Calculations with PBEsol, performed in VASP, are used to locate the pressure at which NiAgAsCl (R3m) has a density of 7.1 g/cm³, within 0.1 g/cm³. Calculations are available only at the following settings: 0, 5, 10 and 20 GPa.

At 20 GPa, the starting point, the calculation returns 8.0 g/cm³. It is well established that pressure raises the density. As the current result was too high, the setting 10 GPa was the sensible next choice, and it returned 7.4 g/cm³.

A linear estimate from the two most recent results points to roughly 5.0 GPa. The closest setting that can be used is 5 GPa, and it yields 7.1 g/cm³. That is close enough to the target of 7.1 g/cm³, so the search stops after three runs.